For HfRe2 (P6_3/mmc), the biaxial strain in the (0001) plane is varied until the volume per atom equals 17.378 Å³ within 0.006 Å³. Each run uses SevenNet-l3i5 in SevenNet. The settings at which a run can be performed are -0.75, 0, +0.75 and +1.5 %, and no intermediate values are available.

Starting point: 0 %, with a result of 17.430 Å³. With the result too high, the search turns to the side indicated by physics: stretching a crystal usually gives it more volume. Accordingly, -0.75 % is run next and returns 17.382 Å³. This is within the tolerance of the target, and the search stops after two runs.